# Tuning the density of states at the Fermi level of RhRu (P2/m) by biaxial strain in the (010) plane

This section determines the biaxial strain in the (010) plane for which RhRu (P2/m) has a density of states at the Fermi level of 1.121 states/eV per atom, with a tolerance of 0.005 states/eV per atom. The calculations were done with Quantum ESPRESSO 7.5 at the PBE level. Runs are limited to 0, +0.75, +1.5 and +2.25 %.

The search starts at 0 %, with a result of 1.092 states/eV per atom. Because the first run was made at an end setting and gave a value below the target, the search can continue on one side only. The next run uses +0.75 % and gives 1.121 states/eV per atom. The deviation from the target is within the tolerance, which ends the search.